The question is at which strain along [010] under uniaxial stress the volume per atom of NbAlO4 (C2/m) reaches 11.77 Å³, within 0.01 Å³. I answered it with calculations using PET-MAD-S 1.6+D3(BJ) in UPET. Runs were only possible at -0.75, 0, +0.75 and +1.5 %, so the answer is limited to those points.

First try: 0 %, which gives 11.68 Å³. Given that stretching a crystal usually gives it more volume and that the result is too low, +0.75 % is next. That run returned 11.72 Å³. Based on a straight line through the previous two runs, about +1.69 % should do it. Running at +1.5 %, the nearest option, gives 11.77 Å³. That is within tolerance of the target, so the search stops here.